Search over share of Na replaced by Rb for a target lattice parameter c of NaO3 (I4/mcm)

The target was a lattice parameter c of 6.69 Å, within 0.08 Å, for NaO3 (I4/mcm), to be reached by choosing the share of Na replaced by Rb. The calculations were done with PBE in VASP. No runs were possible at settings other than 0, 25, 50, 75 and 100 %.

The first calculation was done at 50 % and gave 7.15 Å. The value exceeded the target, and one run alone gave no direction. A run at 75 % followed and gave 7.33 Å. Reversing direction, the next run was made at 25 %, giving 6.68 Å. The result matched the target of 6.69 Å within the tolerance, and no further runs were made. An interpolation between the results placed exactly 6.69 Å at about 25.5 %.